The task is to find, among 11 crystals of three elements, one with a density of 3.55 g/cm³ to within 0.20 g/cm³. I run rev-vdW-DF2 in CP2K 2026.2 for one candidate after another.

For every candidate, the mean atomic mass is known in advance and given below.

| candidate | mean atomic mass (u) |
|---|---|
| RhIrW6 (Pm-3) | 174.8 |
| Al3InAs4 (P2/m) | 61.9 |
| GaCuCl4 (C2/m) | 45.8 |
| ZrIN (R-3m) | 77.4 |
| NbBiCl (P3m1) | 112.4 |
| Zn3SnTe4 (P4/mmm) | 103.2 |
| Ge2SeS (Pmc2_1) | 64.1 |
| Sc2Ge2Se5 (P-3m1) | 70.0 |
| LuYCl6 (C2) | 59.6 |
| Al5As3P2 (R3m) | 42.2 |
| NbAl6W (P4/mmm) | 54.8 |

The choice follows what earlier results show for crystals of three elements, namely that the density tends to rise with the mean atomic mass. I start with Al5As3P2, which gives 3.13 g/cm³. Since this falls short, the next candidate should have a higher mean atomic mass. I choose GaCuCl4, at 45.8 u, and get 3.58 g/cm³. The result lies within the tolerance, so this crystal is the one sought.